The target was an ionisation energy of 6.060 eV, within 0.080 eV, among 11 films that contain aluminium. Each candidate was calculated separately with HSE06@PBE in GPAW. Structural relaxation had been carried out earlier with a different method, PBE. The following table gives the band gap of the candidates, as found in earlier calculations.

```
candidate         crystal structure    film  band gap (eV)
AlInO3(010)                      Cc   9.2 Å          3.681
Al5InN6(10-10)                 P31m   4.8 Å          2.827
AlN(0001)                  P6_3/mmc  10.5 Å          4.486
Al2GaP3(11-20)                 P3m1   5.8 Å          1.228
YAlO3(11-20)                   R-3c   8.0 Å          5.507
Al2InN3(11-20)                 P3m1   4.9 Å          1.826
AlP(110)                zinc blende  13.6 Å          1.799
GaAlP2(11-20)                   R3m   7.8 Å          2.063
Al4SbAsP2(010)                   Cm   8.1 Å          1.772
GaAlN2(100)                  Pmn2_1   4.8 Å          2.770
Al2Ga2InAs5(010)                 Cm   8.2 Å          1.783
```

Earlier results for films that contain aluminium had shown that those with a larger band gap mostly had a higher ionisation energy. This guided the choice of candidates.

The first candidate was Al2Ga2InAs5(010), with an ionisation energy of 5.511 eV.

The value lay below the target. GaAlN2(100), with a larger band gap of 2.770 eV, was calculated next and gave 6.329 eV.

From the last two results, a straight line gave a band gap of roughly 2.445 eV for the target. GaAlP2(11-20), with 2.063 eV, was nearest among those left and gave 6.016 eV.

With this result, the crystal that had been sought was found after three runs.